To find a density of 8.30 g/cm³, within 0.30 g/cm³, among 11 crystals of space group C2/m, we calculate the density of single candidates in turn, with PBEsol in VASP 6.6.1. The following table gives the mean atomic mass of all candidates, known before the search begins.

| candidate | mean atomic mass (u) |
|---|---|
| CdPb5Te6 | 160 |
| CaMgC2N4 | 18 |
| Sr2TaAlS6 | 58 |
| Fe5Ni2 | 57 |
| Nb6CN5 | 53 |
| Au3Pd2Ir | 166 |
| SrTaNO2 | 63 |
| NaFeO2 | 28 |
| ScBN2 | 21 |
| Co3Ni8Pt | 70 |
| Hf2Al2O7 | 48 |

To choose the next candidate, we use a trend seen in earlier results for crystals of space group C2/m: where the mean atomic mass is higher, the density is mostly higher as well. The search opens with Fe5Ni2. Its density is 8.62 g/cm³. This is too high, so we turn to a crystal with a lower mean atomic mass: Nb6CN5, whose mean atomic mass is 53 u. It gives 8.35 g/cm³. Nb6CN5 meets the target with 8.35 g/cm³, close enough to 8.30 g/cm³, after two runs.